Here we search for the pressure that gives SnPb2Se3 (P-3m1) a change in volume per atom of −5.3 %, within 0.2 %, using PBE in CP2K 2026.2. Only the settings 1, 2, 3 and 4 GPa are available for runs.

At 1 GPa, the first result is −2.0 %. The first result, taken at an end of the range, was too high. That leaves settings on one side only, so we go on with 2 GPa, which yields −3.8 %. A linear estimate from the last two runs points to about 2.8 GPa, so we run at 3 GPa, the closest setting, and get −5.4 %. That is close enough to the target of −5.3 %, and we are done after three runs.